### Crystals that contain zirconium with a desired minimum direct gap

The target is a minimum direct gap of 5.38 eV within 0.10 eV. Candidates are 12 crystals that contain zirconium, calculated successively with r2SCAN in VASP 6.6.1. Each candidate's mean nearest-neighbour distance, taken from earlier calculations, is listed in the table.

\begin{tabular}{lr}
\hline
candidate & mean nearest-neighbour distance (Å) \\
\hline
ZrHfGe2Se8 (C222) & 2.55 \\
Ba2ZrTiO6 (P4mm) & 2.15 \\
ZrSeO (half-Heusler) & 2.58 \\
ZrSi3O8 (Cmmm) & 1.75 \\
ZrSnS4 (Pc) & 2.55 \\
SrZrO3 (P4mm) & 2.19 \\
CaZrO3 (Cm) & 2.09 \\
ZrSi5Ge2C4 (R3) & 2.00 \\
ZrTi3O8 (Immm) & 1.97 \\
ZrSiO4 (P-6m2) & 1.70 \\
ZrGeO3 (cubic perovskite) & 2.22 \\
ZrHfSi2O8 (C222) & 1.83 \\
\hline
\end{tabular}

For crystals that contain zirconium, earlier results link a larger mean nearest-neighbour distance mostly to a smaller minimum direct gap. This guides the selection.

1. For ZrSi5Ge2C4, the first candidate, the minimum direct gap is 1.05 eV.
2. The result falls short of the target. Next is ZrSiO4, with a smaller mean nearest-neighbour distance of 1.70 Å, which yields 5.40 eV.

With this result, the crystal matching 5.38 eV is found.